This run series determines the biaxial strain in the (001) plane at which the volume per atom of HfTiO4 (I-4m2) reaches 13.16 Å³, within 0.01 Å³. Each run is a revPBE calculation in GPAW 26.7.0. Runs are possible only at the following settings: -2.4, -1.6, -0.8 and 0 %.

Run one uses -2.4 %. It yields 13.06 Å³. The current value is too low. It is known that stretching a crystal usually gives it more volume. The search therefore moves to -1.6 %, which gives 13.12 Å³. A linear estimate from the last two runs puts the target near -1.07 %. The closest setting that can be used is -0.8 %. It gives 13.19 Å³. For -1.6 % and -0.8 %, the two results lie on opposite sides of 13.16 Å³. These settings are neighbours, so no setting in between can be tried. Neither result is within the tolerance. The closer one is 13.19 Å³, from -0.8 %. Linear interpolation gives an estimate of about -1.14 %.